## Selecting one of the crystals of three elements by its maximum zone-centre phonon frequency without LO shift

This search goes through 11 crystals of three elements to find a maximum zone-centre phonon frequency without LO shift of 529.56 cm⁻¹ within 20.00 cm⁻¹. The calculations use LDA in SIESTA 5.4.2, one candidate at a time. The candidates and their known mean atomic masses are listed below.

```
candidate,structure,mean atomic mass (u)
MgAuP,P-62m,84.08
LiInO,P4/mmm,45.92
TaNbGe2,P4/mmm,104.78
B2SbN,P-6m2,39.35
Na2NiO2,Immm,27.33
TiNiSi4,R-3m,36.48
NiRuSi4,P4/mmm,45.35
Zn2AsBr,R3m,71.40
InAsO4,Cmmm,42.29
TaNbN2,Pmm2,75.47
Mn2MoSi,Heusler,58.48
```

Among crystals of three elements, a higher mean atomic mass mostly goes with a lower maximum zone-centre phonon frequency without LO shift. This is known from earlier results. We use it to choose the next candidate.

Starting with MgAuP, the result is 328.85 cm⁻¹.

The result is below the target. A lower mean atomic mass is chosen next: Mn2MoSi, with 58.48 u, which gives 347.91 cm⁻¹.

This result is too low, so the next candidate should have a lower mean atomic mass. It is InAsO4, with a mean atomic mass of 42.29 u, and gives 762.35 cm⁻¹.

A linear estimate from the last two results places the target near a mean atomic mass of 51.38 u. The closest remaining candidate is LiInO, at 45.92 u, which gives 388.82 cm⁻¹.

Since the value is too low, NiRuSi4 is taken next for its lower mean atomic mass of 45.35 u. The result is 407.83 cm⁻¹.

The search ended without a match after five runs. Based on the results so far and the search rule, the sought crystal should have a mean atomic mass between 42.29 u and 45.35 u. None of the untried candidates falls in this range. The closest result was that of NiRuSi4, with 407.83 cm⁻¹.